The target is a volume per atom of 21.51 Å³ for AlGaCu2Se4 (I-4), with a tolerance of 0.01 Å³. We vary the strain along [100] under uniaxial stress and compute each setting with PBEsol in VASP. We restrict the calculations to the settings -1.5, 0, +1.5 and +3 %, since the setup admits no others.

Starting at +3 %, we find 21.59 Å³. The current value is too high. Since stretching a crystal usually gives it more volume, the search moves to +1.5 %, which gives 21.51 Å³. The result meets the target of 21.51 Å³ within the tolerance, so the search stops here.